For Si3GeO8 (P-4m2), the pressure is sought at which the lattice parameter c comes to 7.567 Å within 0.007 Å. The runs use rigid-ion Morse in LAMMPS. Calculations are available only at the following settings: 0, 3, 6 and 9 GPa.

A first run is made at 6 GPa. It gives 7.465 Å.
Because pressure usually shortens the lattice parameters and the value so far is too low, 3 GPa is the setting to try next. It gives 7.514 Å.
By a linear estimate, the target lies at about −0.2 GPa. The next run uses the nearest available setting, 0 GPa, and gives 7.568 Å.
With 7.568 Å at 0 GPa, the target of 7.567 Å is met after three runs.